## The mean nearest-neighbour distance of SrF2 (fluorite) as the share of F replaced by Cl is varied

This section finds the share of F replaced by Cl that gives SrF2 (fluorite) a mean nearest-neighbour distance of 2.7392 Å, within 0.0200 Å. All runs used LDA as implemented in Quantum ESPRESSO 7.5. Only 0, 25, 50, 87.5 and 100 % are available as settings for the runs.

We started at 100 %. This gives 2.9439 Å. The first run, at one end of the range of settings, gave a value above the target. All remaining settings lay on one side of it. We therefore ran 87.5 % next, which gave 2.8577 Å. We went further in the same direction, to 50 %. This gives 2.7447 Å. This is within the tolerance, and the search ends.